Calculations with SevenNet-l3i5 in SevenNet 0.13.0 are used to search 11 crystals that contain scandium for one whose maximum zone-centre phonon frequency without LO shift comes to 613 cm⁻¹, allowing a deviation of 20 cm⁻¹, with one candidate calculated at a time. The mean nearest-neighbour distance of each candidate, known from earlier calculations, is listed in the following table.

| candidate | mean nearest-neighbour distance (Å) |
|---|---|
| Sc2GeTe4 (I-4m2) | 2.933 |
| Li2ScInO4 (I-4m2) | 2.146 |
| KScSiO4 (P6_3) | 1.868 |
| CsRb2ScF6 (I4/m) | 2.301 |
| ScSbO4 (I-4) | 1.900 |
| YSc2N3 (I4/mmm) | 2.238 |
| MgSc4ZnO8 (F-43m) | 2.068 |
| ScNbO4 (P2_1) | 2.032 |
| Sc4Ti3O12 (R-3) | 2.004 |
| Sc3GaN4 (P-43m) | 2.056 |
| Ba2ScSnO6 (Fm-3m) | 2.269 |

For crystals that contain scandium, earlier results indicate that a larger mean nearest-neighbour distance mostly comes with a lower maximum zone-centre phonon frequency without LO shift. This relation is used to direct the search.

Starting with CsRb2ScF6, the calculation gives a maximum zone-centre phonon frequency without LO shift of 472 cm⁻¹.

The result lies below the target, so the next candidate should have a smaller mean nearest-neighbour distance. This is MgSc4ZnO8, whose mean nearest-neighbour distance is 2.068 Å, and it yields 588 cm⁻¹.

From a straight line through the last two results, the target should correspond to a mean nearest-neighbour distance of roughly 2.018 Å, and the nearest remaining candidate, Sc4Ti3O12 with 2.004 Å, gives 741 cm⁻¹.

A linear estimate based on the last two results suggests a mean nearest-neighbour distance of about 2.058 Å. Of the remaining crystals, Sc3GaN4 (2.056 Å) lies nearest to this, and its result is 600 cm⁻¹.

This is accordingly the crystal that the search set out to find.